The density of states near the Fermi level of crystals that contain sulfur: a search for a target value

Which crystal should we pick? The candidates are 14 crystals that contain sulfur. The goal is a density of states near the Fermi level of 0.59 states/eV per atom, within 0.03 states/eV per atom. We compute the density of states near the Fermi level of each candidate separately, with PBEsol in Quantum ESPRESSO. Each candidate's mean nearest-neighbour distance is known from earlier calculations. The table lists them.

```
candidate  structure  mean nearest-neighbour distance (Å)
VS         rock salt                                 2.40
HfGeS         P4/nmm                                 2.62
Ba2NiMoS6      Fm-3m                                 2.52
TaInS2         P-6m2                                 2.54
CdPbS2        P4/mmm                                 2.83
Sr2ZrTiS6     P4/mmm                                 2.58
V2SeS          P-6m2                                 2.38
ScPb2PS6       Fm-3m                                 2.46
TiVS2         Pmc2_1                                 2.34
VMoS5           I4mm                                 2.19
NiCuSe2S2       P2/m                                 2.29
Hg3Te2S        P-3m1                                 2.88
Nb2S5         I4/mmm                                 2.31
VPbS2       P6_3/mmc                                 2.48
```

For crystals that contain sulfur, past results show a trend. When the mean nearest-neighbour distance is larger, the density of states near the Fermi level is mostly lower. We let this guide the search.

1. We start with VPbS2. The result is 0.35 states/eV per atom.
2. With the result below the target, the search moved to TiVS2, whose mean nearest-neighbour distance is smaller at 2.34 Å, and obtained 0.60 states/eV per atom.

This crystal meets the target, 0.59 states/eV per atom, and we stop after two runs.